**Finding the strain along [100] under uniaxial stress at which Si5GeSn2 (Cm) reaches a given uniaxial stress**

At which strain along [100] under uniaxial stress does the uniaxial stress of Si5GeSn2 (Cm) come to −0.8 GPa, to within 0.2 GPa? We answer this question with GFN1-xTB calculations in tblite. Only the settings -2, -1, +1 and +2 % may be used for runs. Intermediate values are not accessible.

At −2 %, the initial run gives −1.5 GPa.

We know from physics that more stretching needs more tensile stress. With the present value too low, the appropriate next setting is −1 %, and the calculation there gives −0.8 GPa.

This lies within the tolerance of the target, and the search ends here after two runs.